Which of the crystals of space group P-3m1 has the wanted band gap?

The goal is a band gap of 1.4 eV, within 0.1 eV. The candidates are 10 crystals of space group P-3m1. We calculate them one after the other with PBE+U, using GPAW. Structure relaxation was a separate step. It used another method, PBEsol. We already know the mean atomic mass of all candidates. The table gives it.

\begin{tabular}{lr}
\hline
candidate & mean atomic mass (u) \\
\hline
FeNi2O3 & 37 \\
ZnCu2PbO4 & 58 \\
Cu2AgF3 & 49 \\
Ga3InCu4O8 & 44 \\
ScInCu2O4 & 44 \\
ScGa3Cu4O8 & 40 \\
ZnCu2SnO4 & 47 \\
K2AgF3 & 41 \\
AlGa3Cu4O8 & 39 \\
ScAlCu2O4 & 33 \\
\hline
\end{tabular}

Which candidate comes next? For crystals of space group P-3m1, earlier results help. A higher mean atomic mass there mostly means a smaller band gap.

We start with Ga3InCu4O8. Its band gap comes out as 0.8 eV. This falls short. We try AlGa3Cu4O8, with a lower mean atomic mass of 39 u. It gives 1.4 eV. The search ends here, after two runs. This is the crystal we looked for.